The aim is to find the biaxial strain in its plane at which HfSeS (single layer) has a band gap of 1.570 eV, to within 0.020 eV. Calculations use HSE06@PBE in GPAW. Relaxation of the structures was done earlier with r2SCAN, not with the method used here. Only the settings 0, +0.8, +1.6 and +2.4 % can be used.

We start at +2.4 %. The result is 1.882 eV. The starting setting was at the edge of the range, and its value is too high. So the search can only move one way. Next is +1.6 %, with a result of 1.782 eV. From a straight line through the last two points, the target lies at about -0.10 %. The run at 0 % gives 1.565 eV. The target is met within the tolerance, and the search is complete.